Problem: find a crystal among 13 films that contain titanium with a density of states near the Fermi level of 0.67 states/eV per atom, within 0.03 states/eV per atom. Method: calculate the density of states near the Fermi level with PBEsol in VASP 6.6.1, candidate by candidate.

The mean nearest-neighbour distance of the candidates, from earlier calculations, is as follows.

```
candidate,crystal structure,film,mean nearest-neighbour distance (Å)
TiCoSi(10-10),P-62m,5.2 Å,2.39
Ti4CN3(110),P4/mmm,6.3 Å,2.05
Hf2TiCN2(11-20),P3m1,9.5 Å,2.13
TiAl2Co(11-20),R3m,5.7 Å,2.39
Ti2SiGe(010),P-6m2,5.2 Å,2.51
TiSb2(101),I4/mcm,8.7 Å,2.78
TiNb3C4(110),–,"13 Å, Ti at the surface",2.14
TiNiSi(100),Pnma,9.1 Å,2.36
TiNbSi4(001),C2/m,21.5 Å,2.48
TiVCN(110),P4/mmm,8.3 Å,2.00
TiAl(101),P4/mmm,4.6 Å,2.72
TiN(001),rock salt,12.6 Å,2.06
HfTiCN(110),P4/mmm,4.5 Å,2.12
```

For films that contain titanium, earlier results show that mean nearest-neighbour distance and density of states near the Fermi level mostly rise together: a larger mean nearest-neighbour distance usually means a higher density of states near the Fermi level. The choice follows from this. Our first choice is TiAl(101), and its density of states near the Fermi level is 1.59 states/eV per atom. To bring the value down, we pick a crystal whose mean nearest-neighbour distance is smaller: Hf2TiCN2(11-20), at 2.13 Å. The result is 0.39 states/eV per atom. A linear estimate based on the last two results points to a mean nearest-neighbour distance of about 2.27 Å. We take TiNiSi(100), whose mean nearest-neighbour distance of 2.36 Å is closest among those left, and get 0.66 states/eV per atom. No further crystals need to be checked, since this one is within the tolerance of the target.